**Locating a prescribed elastic constant C44 within crystals that contain scandium**

Which of 12 crystals that contain scandium has an elastic constant C44 of 147 GPa, within 5 GPa? The elastic constant C44 is calculated with PET-OMAD-S in UPET 0.3.1, one candidate at a time.

The table lists the volume per atom of every candidate, taken from earlier calculations.

```
candidate          volume per atom (Å³)
YSc3P4 (R-3m)                    19.047
YScAl2P4 (R-3m)                  17.970
YSc4N5 (R-3m)                    11.751
ScAl2GaN4 (R-3m)                  9.293
ScGaN2 (P4/mmm)                  10.438
Y3Sc2InSb6 (P3m1)                27.148
ScAlBi2 (R-3m)                   25.956
Sc3AlN4 (I4/mmm)                 10.523
Sc3GaN4 (I4/mmm)                 10.774
YSc2GaN4 (I4/mmm)                11.657
YScGaN3 (P3m1)                   11.572
Sc2CuSiN4 (P-6m2)                11.407
```

The choice of the next candidate follows a trend from earlier results for crystals that contain scandium: where the volume per atom is larger, the elastic constant C44 is mostly lower. First, Sc3AlN4 is calculated. Result: 174 GPa. Too high. A crystal with a larger volume per atom is chosen, YSc4N5 (11.751 Å³), and gives 156 GPa. Above target, so the next candidate is YScAl2P4, with a larger volume per atom of 17.970 Å³. It gives 56 GPa. No match was found in this search. Based on the computed values and the rule used to pick candidates, the crystal sought should have its volume per atom between 11.751 Å³ and 17.970 Å³. The untried candidates all lie outside this range. YSc4N5 came closest, with 156 GPa.